Which pressure brings the density of NiPtSiGe (Pm) to 10.663 g/cm³, within 0.020 g/cm³? Calculations with PBEsol in CP2K 2026.2 can answer this. Please keep in mind that only 0, 2.5, 5 and 7.5 GPa can be computed. Intermediate settings are not accessible.

At 0 GPa, the calculation gives 10.364 g/cm³. Because pressure raises the density, and the current value is too low, the appropriate next step is 2.5 GPa. The run there gives 10.514 g/cm³. Linearly, the target would be reached at about 5.0 GPa. The nearest setting available is 5 GPa, and it yields 10.656 g/cm³. This lies within the tolerance, so the search ends here.